# Solving for the biaxial strain in the (001) plane at which HgI (I4/mmm) reaches a target band gap

The question is at which biaxial strain in the (001) plane the band gap of HgI (I4/mmm) reaches 1.03 eV. A tolerance of 0.02 eV is allowed. Calculations with rev-vdW-DF2 in Quantum ESPRESSO answer it. The search is limited to the settings -3, -2, -1 and 0 %.

We start at 0 %. The result is 1.15 eV. An extreme setting was tried first. The value there is too high. Only one direction is left open. Setting −2 % is run next. It yields 0.91 eV. Draw a straight line through the last two points. It meets the target near −1.0 %. At −1 %, the closest setting, we get 1.03 eV. This is within the tolerance. The search ends.

Each run described above appears once in the next table. The rows follow the order of the calculations.

| strain (%) | band gap (eV) |
|---|---|
| 0 | 1.15 |
| −2 | 0.91 |
| −1 | 1.03 |